The target is a film height of 7.241 Å for Sb2Te2Se (single layer), with a tolerance of 0.007 Å. The biaxial strain in its plane is varied, and each setting is calculated with revPBE in Quantum ESPRESSO. Only the values 0, +0.5, +1 and +2 % can be sampled in the calculations.

The search begins at 0 %, which gives 7.309 Å.

Run one used the outermost setting, and the value came out too high. The remaining settings are all on one side. The search moved to +0.5 %. This run gave 7.275 Å.

From a straight line through the last two points, the target lies at about +1.00 %. The run at +1 % gives 7.240 Å.

The value is within the tolerance. No further runs are needed. The search took three runs.